The volume per atom of HfSi2GeSn2N8 (Cm) should come to 11.01 Å³, within 0.01 Å³. The question is which strain along [001] under uniaxial stress achieves this, and SevenNet-0+D3(BJ) calculations in SevenNet 0.13.0 settle it. Runs were possible at a fixed set of values, namely -1.6, -0.8, 0, +0.8 and +1.6 %.

At 0 %, the first calculation yields 11.05 Å³.

A known effect guides the next step: stretching a crystal usually gives it more volume. The value so far is too high. So the search moves to −0.8 %. That run gives 11.01 Å³.

That is within the tolerance, so the search ends here.